The aim was to find the share of Ni replaced by Pt at which the mean nearest-neighbour distance of Ni2SiGe (P2_1/m) came to 2.4551 Å, within 0.0070 Å. The runs used PBE in the unnamed code. Only a fixed set of settings was available for the simulations: 0, 25, 50, 75 and 100 %.

The first run, at 50 %, gave 2.4000 Å. The first value was too low. Without knowing which way to move, we ran a second calculation at 25 %, which gave 2.3455 Å. The last two runs, joined by a straight line, pointed to roughly 75 %. At 75 %, the closest setting on offer, the result was 2.4112 Å. The change was in the right direction but too small, so 100 % was tried next and gave 2.4592 Å. That settled it. The result lay within the tolerance, and four runs had been enough. Interpolated from the runs, the setting for exactly 2.4551 Å came out at about 97.9 %.